The question was at which biaxial strain in the (001) plane the minimum direct gap of ScInN2 (C2/m) would be 1.12 eV, with a tolerance of 0.02 eV. It was answered by runs with PBEsol in GPAW 26.7.0. The runs were restricted to the following settings: 0, +1, +2 and +3 %.

The first run, at 0 %, gave 1.40 eV. At the outermost setting, the first run had returned a value above the target. The search continued on the one remaining side with +1 %, which gave 1.26 eV. A straight line through the last two runs reached the target at about +2.0 %. The nearest available setting, +2 %, gave 1.13 eV. This was within the tolerance, and the search ended.